Finding the strain along [110] under uniaxial stress at which BaSrO20 (P422) reaches a set volume per atom

The volume per atom of BaSrO20 (P422) should reach 13.67 Å³ within 0.01 Å³. The strain along [110] under uniaxial stress is varied to find the point. Method: PBE+D3(BJ), program: VASP. Calculations can be done for -2, -1, 0, +1 and +2 % and for no other settings.

The search starts at +1 %, which gives 13.62 Å³.

The result is too low. From physics, stretching a crystal usually gives it more volume. That points to +2 % as the next setting. +2 % gives 13.67 Å³.

This is within the tolerance. The search ends here.